Search among 16 crystals of space group C2/m for a minimum direct gap of 3.406 eV, tolerance 0.200 eV. Each candidate run separately with PBE in FLEUR. Note on geometry. Relaxed earlier with PBEsol, a different method.

Mean atomic mass for all candidates, known beforehand:

\begin{tabular}{lr}
\hline
candidate & mean atomic mass (u) \\
\hline
Mg3CdF8 & 28 \\
HfSi3O8 & 33 \\
Mg2ZnCdSe4 & 68 \\
Sc3InN4 & 38 \\
Lu3InN4 & 87 \\
LiBiO3 & 53 \\
Li4BrCl3 & 27 \\
Ga2In3N5 & 55 \\
Ba2LaNbO6 & 60 \\
Sc2O3 & 28 \\
SiGe2 & 58 \\
Sc2GaN3 & 34 \\
Pb2OF5 & 66 \\
YInCu2O4 & 49 \\
Sr2ZrHfN4 & 63 \\
AlIn2Cu3O6 & 45 \\
\hline
\end{tabular}

For crystals of space group C2/m, a higher mean atomic mass mostly goes with a smaller minimum direct gap. That is from earlier results. We use it to pick the next candidate.

1. First candidate: YInCu2O4. Minimum direct gap: 1.280 eV.
2. This is below the target, so a crystal with a lower mean atomic mass is next: Li4BrCl3, with 27 u. It gives 5.673 eV.
3. From the last two results, a straight line points to a mean atomic mass of about 38 u. Ran Sc3InN4 (38 u): 1.449 eV.
4. Linear estimate: mean atomic mass near 33 u. Nearest remaining candidate is HfSi3O8, at 33 u. Got 3.534 eV.

So this crystal meets the target of 3.406 eV. Search finished after four runs.